At which biaxial strain in the (0001) plane does the band gap of Al2GaN3 (P-3m1) come to 1.84 eV, within 0.01 eV? Calculations with LDA, run in CP2K, are used to find out. The crystal structures were relaxed beforehand with PBE. Calculations are available only at -1.2, 0, +1.2 and +2.4 %.

The first run, at 0 %, gives 1.81 eV. As the result is too low and the direction is not yet known, a further run is made at +2.4 %. This gives 1.50 eV. This moved away from the target. A run on the other side, at −1.2 %, gives 1.84 eV. This lies within the tolerance, so the search ends here.